To find the pressure giving ZnPbSe2 (R3m) a lattice parameter a of 4.0177 Å (tolerance 0.0070 Å), a series of PBEsol calculations was carried out in VASP 6.6.1. Calculations are available only at 0, 1.5, 3 and 4.5 GPa.

The search begins at 0 GPa, which gives 4.0646 Å.

At this stage the result is too high. It is known that pressure usually shortens the lattice parameters, so the search moved to 1.5 GPa, which gave 4.0153 Å.

That is close enough to the target of 4.0177 Å, and the search stops after two runs.